Determination of the share of Cd replaced by Mg required for a target band gap in ZnCd4Se2S3 (Imm2)

The share of Cd replaced by Mg at which the band gap of ZnCd4Se2S3 (Imm2) reaches 1.559 eV, within 0.080 eV, was determined from PBE calculations performed with GPAW with local orbitals. The atomic positions and cell parameters had been optimized with r2SCAN before these calculations were performed. The search is limited to the values 0, 37.5, 50, 87.5 and 100 %, at which calculations can be performed.

At 87.5 %, a value of 2.117 eV was obtained. The first result is above the target, so a second point at 100 % was calculated to find the direction of change. A value of 2.451 eV was obtained. A linear estimate from the previous two runs suggests 67 %. Accordingly, 50 % was chosen as the nearest available setting, yielding 1.527 eV. The condition is fulfilled at 50 %, where 1.527 eV was found. In total, three runs were required.

All runs described above are listed in the following table in the order in which they were performed.

| share replaced (%) | band gap (eV) |
|---|---|
| 87.5 | 2.117 |
| 100 | 2.451 |
| 50 | 1.527 |